The aim is to find the biaxial strain in the (010) plane at which the band gap of Ga4GeO8 (C2/m) reaches 2.12 eV, to within 0.02 eV. This is answered with PBE+D3 calculations in SIESTA. Prior to these calculations, all structures had been relaxed using PBEsol. It should be borne in mind that the workflow permits runs at -2, -1, 0, +1 and +2 % alone.

A first calculation at 0 % returns 2.22 eV. That is too high, but which way to go is not yet known from one run. A trial at +2 % gives 1.99 eV. The last two points, joined by a straight line, meet the target at around +0.9 %. Taking the nearest available setting, +1 %, the result is 2.11 eV. That lies within tolerance of the target of 2.12 eV, and the search stops after three runs.